Exercise: choosing from crystals of space group P3m1 by mean nearest-neighbour distance

The target was a mean nearest-neighbour distance of 2.444 Å, with a tolerance of 0.030 Å, and the candidates were 10 crystals of space group P3m1. Each run used PBEsol+D3(BJ) in SIESTA and covered a single candidate. We already had the mean atomic mass for all candidates, as shown in the table.

```
candidate	mean atomic mass (u)
ZnHgAsI	116.95
Zn3TeS2	64.64
Mg2ZnCdO4	36.30
In4Se3S	91.03
MgZnO2	30.42
Cd2AsBr	94.91
MgS	28.18
ZnCdAsI	94.90
Ga4TeSeS2	68.70
CdHgSeS	106.01
```

For crystals of space group P3m1, earlier results indicated that a higher mean atomic mass mostly went with a larger mean nearest-neighbour distance. We used this to choose among the candidates.

The search started with MgZnO2. Its mean nearest-neighbour distance was 1.964 Å. The value lay below the target, so the search moved to a higher mean atomic mass. For Cd2AsBr, with 94.91 u, the calculation gave 2.622 Å. A straight line through the last two results put the target at a mean atomic mass of about 77.46 u. Of the remaining candidates, Ga4TeSeS2 came nearest, at 68.70 u, and gave 2.430 Å. This crystal fell within the tolerance, so the search was complete after three runs.